Among 10 crystals of space group Fd-3m, the aim is to find one with a band gap of 5.4 eV, within 0.1 eV, by calculating the band gap with LDA in the unnamed code for one candidate after another.

Listed below is the mean atomic mass of every candidate, which is known in advance.

```
candidate,mean atomic mass (u)
LuAl2,76.3
YIr2,157.8
GdRh2,121.0
Sb2O3,58.3
HoPt2,185.0
Ti2C,35.9
Si3N4,20.0
Ge,72.6
SiO2,20.0
SnS2,60.9
```

Among crystals of space group Fd-3m, a higher mean atomic mass has mostly gone with a smaller band gap in earlier results, and this guides the search.

1. To begin with, Sb2O3 is calculated and yields 2.8 eV.
2. With the result below the target, SiO2 is chosen for its lower mean atomic mass of 20.0 u. It gives 5.3 eV.

This ends the search: SiO2 gives 5.3 eV, after two runs.